At what pressure does the band gap of Ba2ZrTiO6 (P4/mmm) come to 1.817 eV, within a tolerance of 0.007 eV? This is settled by calculations at the PBE level in PySCF. Before these calculations, the structures were relaxed using PBEsol. Calculations are, however, available only at 0, 3, 6 and 12 GPa, so the answer must be drawn from these settings alone.

A first calculation at 3 GPa produces 1.852 eV. To learn how the value responds, a second calculation is carried out at 6 GPa, the first having come out too high. It yields 1.887 eV. A straight line through the last two runs reaches the target at about 0.0 GPa. The nearest available setting is 0 GPa, which gives 1.815 eV. The result lies within the tolerance, so no further runs are needed.